# The ionisation energy of films that contain germanium: a search for a wanted value

The task is to find, among 12 films that contain germanium, a crystal with an ionisation energy of 4.79 eV, within 0.07 eV. We calculate the ionisation energy for one candidate after another, with PBE in the unnamed plane-wave code. The following table gives the mean nearest-neighbour distance for each candidate, as obtained in earlier calculations.

```
candidate           crystal structure                    film  mean nearest-neighbour distance (Å)
ZnGeP2(110)                     I-42d                   7.8 Å                               2.3206
ZnGeN2(11-20)                     R3m                   6.4 Å                               1.8562
GeSnO4(010)                      Cmmm                  13.3 Å                               1.9544
Ga2SiGeO7(010)                     Cm                   4.1 Å                               1.7850
GeTe(11-20)                       R3m                   8.5 Å                               2.8087
GePb3C2(11-20)                   P3m1                   4.0 Å                               2.3208
SiGeSnN4(010)                  P2_1/m                   6.3 Å                               1.7734
BaLi2GeS4(100)                  I-42m                  13.4 Å                               2.4123
CaSiGe(11-20)                     R3m                   9.8 Å                               2.6192
Si2GeC(110)                    Pmc2_1                   6.0 Å                               1.9737
K6Au6Ge3Se8S4(010)                  –  10 Å, S at the surface                               2.5685
SiGeN2O(001)                     P2_1                   9.7 Å                               1.7092
```

In earlier results for films that contain germanium, crystals whose mean nearest-neighbour distance is larger mostly have an ionisation energy that is lower. This gives us a reasonable order in which to try the candidates.

The first candidate is GeSnO4(010), and its ionisation energy comes out as 7.42 eV. This is too high, so we turn to a crystal with a larger mean nearest-neighbour distance: GeTe(11-20), whose mean nearest-neighbour distance is 2.8087 Å. It gives 4.77 eV. The result lies within the tolerance, which makes this the crystal sought. No further candidates need to be checked.